What we want is the strain along [001] under uniaxial stress at which PbTe (rock salt) has a volume per atom of 34.811 Å³, give or take 0.030 Å³. To find it, we run r2SCAN calculations in VASP. The runs available to us cover -1.5, -1, -0.5 and 0 %, and nothing in between.

Our first run is at 0 %, and it returns 34.912 Å³. Here is the reasoning. The value is too high, and stretching a crystal usually gives it more volume. Following that, we pick −1 % and get 34.587 Å³. If the change were linear, the target would be at about −0.31 %. Nearest to that is −0.5 %, and the run there gives 34.745 Å³. Neither −0.5 % nor 0 % gets within the tolerance, even though 34.811 Å³ lies between their results and they are neighbouring settings. So no setting fits. −0.5 % is the nearer one at 34.745 Å³, and a straight-line estimate gives about −0.30 %.